The question for SnS2 (Fd-3m) is which shear strain between [001] and [110] puts its effective electron mass at 0.595 mₑ, allowing 0.009 mₑ either way. We find out with HLE16 calculations in VASP. We took the crystal structures as relaxed beforehand with HSE06. Only the settings 0, +1.2, +2.4 and +3.6 % were available for the calculations.

We start at +3.6 %, which gives 0.530 mₑ. With the first run at an extreme setting and its value too low, every remaining setting lies on one side of it. Of these, we take +2.4 % next, and it gives 0.569 mₑ. A linear estimate from the last two runs puts the target near +1.6 %, so we run at +1.2 %, the closest setting available, and get 0.613 mₑ. The results for +1.2 % and +2.4 %, two neighbouring settings, bracket the target of 0.595 mₑ, but each lies outside the tolerance. The nearest is the one for +1.2 %, which gives 0.613 mₑ. A straight line between the two results crosses the target at about +1.7 %.